This search fixes the strain along [111] under uniaxial stress for which Si3SnC4 (P-43m) reaches a density of 4.638 g/cm³, give or take 0.005 g/cm³. Calculations: LDA, the unnamed code. The only settings we can calculate are -1.6, -0.8, 0, +0.8 and +1.6 %.

First run at 0 %: 4.599 g/cm³. We know that stretching a crystal usually lowers its density. With the value too low, the next setting is -1.6 %, and it returns 4.653 g/cm³. The linear estimate from the last two runs points to -1.16 %. We run at -0.8 %, the closest setting we have, and get 4.626 g/cm³. Neither -1.6 % nor -0.8 % gives a result within the tolerance of the target value, although 4.638 g/cm³ lies between them and the two settings are neighbours. -0.8 % is closer, at 4.626 g/cm³. Drawing a straight line between the two results, the target falls at about -1.16 %.